This section searches 10 crystals of the NiAs type for a lattice parameter a of 4.2144 Å, with a tolerance of 0.0500 Å. We compute the lattice parameter a of one candidate after another with SevenNet-l3i5 in SevenNet 0.13.0.

Before any calculation, we have the mean atomic mass of every candidate, as follows.

| candidate | mean atomic mass (u) |
|---|---|
| TiO | 31.9 |
| CrN | 33.0 |
| TiS | 40.0 |
| LiBi | 108.0 |
| TiSe | 63.4 |
| CuSn | 91.1 |
| ZrN | 52.6 |
| CrAs | 63.5 |
| RhBi | 155.9 |
| CoSe | 69.0 |

For crystals of the NiAs type, previous results indicate that mean atomic mass and lattice parameter a mostly rise together, so that a higher mean atomic mass points to a larger lattice parameter a. This serves as a guide in the search.

A first calculation, for CoSe, returns 3.5938 Å.

Too low a value calls for a higher mean atomic mass. With 108.0 u, LiBi fits, and its calculation yields 4.4678 Å.

A straight line through the last two results puts the target at a mean atomic mass of about 96.7 u. Among the remaining candidates, CuSn comes nearest (91.1 u), and it gives 4.1970 Å.

With this crystal the search reaches its goal. It takes three runs in all.